At what biaxial strain in the (001) plane does the band gap of ZrHfO4 (P-4m2) reach 4.041 eV, to within 0.020 eV? We answer this with calculations using PBEsol in VASP. Calculations are possible at -1.6, -0.8, 0, +0.8 and +1.6 %, but not at any setting in between.

Starting at 0 %, we obtain 4.223 eV. That value is too high, but a single run does not show in which direction to move. A second run at +1.6 % gives 3.887 eV. From a straight line through the two most recent points, the target lies near +0.87 %. At +0.8 %, the nearest available setting, the result is 4.054 eV. This is within the tolerance, so the search stops here.

All of the runs mentioned in this section are set out in the table below, in order of when they were carried out.

| strain (%) | band gap (eV) |
|---|---|
| 0 | 4.223 |
| 1.6 | 3.887 |
| 0.8 | 4.054 |